**Screening crystals that contain caesium for a target maximum zone-centre phonon frequency without LO shift**

The task is to find, among 9 crystals that contain caesium, one whose maximum zone-centre phonon frequency without LO shift is 722 cm⁻¹ within 30 cm⁻¹. Calculations use SevenNet-0+D3(BJ) in SevenNet, one crystal at a time. Known bulk modulus of the candidates, from earlier calculations, is listed below.

```
candidate           structure  bulk modulus (GPa)
CsSrI3       cubic perovskite                  14
CsBaI3       cubic perovskite                  29
Cs2CdTe2O6               R-3m                  42
Cs2CdS2O6                R-3m                  31
CsNaF2                   R-3m                  31
Cs3Na3Br2O2              Fmmm                  23
Cs4TaBiF12              P-3m1                  13
CsCdCO3F                P-6m2                  58
CsRbS                  P4/nmm                  16
```

Earlier results show a pattern for crystals that contain caesium. Those with a higher bulk modulus mostly also have a higher maximum zone-centre phonon frequency without LO shift, which guides the next pick.

First: CsNaF2, with a maximum zone-centre phonon frequency without LO shift of 265 cm⁻¹.

Below the target. A higher bulk modulus is tried with Cs2CdTe2O6 (42 GPa), which gives 733 cm⁻¹.

This crystal is the one looked for, found after two runs.